The question was at which pressure the minimum direct gap of PH2SeC8F3 (P-1) reaches 2.068 eV, within 0.040 eV. I answered it with HSE12 calculations in the unnamed code. All structures had been relaxed beforehand with HSE06+D3. For the setting itself, the options are limited to 0, 1.5, 3 and 6 GPa.

At 1.5 GPa, the first result was 2.292 eV.
Too high, but with only one run I couldn't tell which way to move. A second run at 3 GPa gave 2.156 eV.
Moving further in the same direction, to 6 GPa, gave 1.946 eV.
Neither of the adjacent settings 3 GPa and 6 GPa gets within the tolerance, although 2.068 eV lies between what they give. The best of them is 3 GPa, with 2.156 eV. By linear interpolation the target would be reached at about 4.3 GPa, which is not one of the available settings.